Finding the pressure that gives KScZr2O6 (Amm2) a chosen lattice parameter a

The aim here is a lattice parameter a of 8.0882 Å for KScZr2O6 (Amm2), to within 0.0100 Å, by adjusting the pressure. Each trial is a calculation with MACE-MPA-0 in MACE 0.3.16. Only the following settings can be computed: 0, 4, 8 and 16 GPa.

Starting at 8 GPa, the calculation returns 8.1775 Å. It is known that pressure usually shortens the lattice parameters. Because the result obtained so far is too high, the next run uses 16 GPa, and it yields 8.0841 Å. The target of 8.0882 Å has now been reached closely enough, and the search finishes after two runs.